Biaxial strain in the (0001) plane needed for a given volume per atom in WSe2 (P6_3/mmc)

At which biaxial strain in the (0001) plane does the volume per atom of WSe2 (P6_3/mmc) reach 19.72 Å³, within 0.02 Å³? Calculations with PBE+D3(BJ) in VASP answer this. We can run at -0.5, 0, +0.5 and +1 %. No other settings are possible.

At 0 %, the first run yields 19.87 Å³. The current value is too high. The next setting follows from physics, because stretching a crystal usually gives it more volume. We choose -0.5 %. It yields 19.71 Å³. The tolerance is met, so the search ends. It took two runs in total. An interpolation between the runs puts exactly 19.72 Å³ at roughly -0.469 %.